Which of 12 crystals of 5 elements has a formation energy of -1.942 eV/atom, within 0.090 eV/atom? The search answers this by calculating one candidate at a time with PBE in CP2K.

The candidates and their known mean atomic mass are listed below.

```
candidate             mean atomic mass (u)
GaInSiGeO7 (P1)                         36
HfTiWMoSi4 (Pmm2)                       77
BaSrZrHfO6 (I-4)                        59
Mg2ZnCdAgAu (P-6m2)                     89
BaSrSnPbO6 (Pmm2)                       65
YScAlBiO6 (R3)                          47
Li3GaMo2As2O14 (P-1)                    30
Zn4CdTe2Se2S (Cm)                       82
Ba2NaCu2AgO4 (P-1)                      60
ZrHf3SiCN2 (P1)                         87
SrMnFeBiO6 (R3)                         50
BaZrNbPbO6 (P4mm)                       62
```

Among crystals of 5 elements, a higher mean atomic mass mostly goes with a higher formation energy. The search uses this to pick candidates.

SrMnFeBiO6 is calculated first. It gives -1.774 eV/atom. This is above the target. The next crystal is GaInSiGeO7, whose mean atomic mass of 36 u is lower. It gives -1.880 eV/atom. The tolerance is met. The search ends after two runs.